Here we search 9 crystals of three elements for a density of states near the Fermi level of 0.10 states/eV per atom, allowing 0.02 states/eV per atom. The calculations use vdW-DF in SIESTA 5.4.2 and treat one candidate at a time. The crystal structures were not relaxed with the same method. That step had already been done with PBE+D3(BJ).

Below, the candidates are listed with their mean atomic mass, which we know beforehand.

```
candidate,structure,mean atomic mass (u)
YNbSe4,P2/m,82.9
Fe4TeS3,P4mm,55.9
ZrReS4,P-6m2,67.6
HfWS4,R3m,81.8
HfPt2Se6,P-3m1,115.8
NbSeS,R3m,68.0
GaHgTe2,P-6m2,131.4
ReWS4,R3m,83.0
Ti3Te4Se2,P3m1,90.2
```

The choice is guided by what earlier results show for crystals of three elements. Within this group, a higher mean atomic mass mostly comes with a lower density of states near the Fermi level.

We start the search with YNbSe4 and obtain 0.17 states/eV per atom. This is too high, so we turn to a crystal with a higher mean atomic mass: Ti3Te4Se2, whose mean atomic mass is 90.2 u. It gives 0.40 states/eV per atom. The result for Ti3Te4Se2 moved away from the target, against the rule of thumb, so the mean atomic mass is not all that counts. We continue the search. We are above the target, and a crystal with a higher mean atomic mass comes next: HfPt2Se6, at 115.8 u. Its result is 0.11 states/eV per atom. This crystal is the one we were looking for, so the search ends here.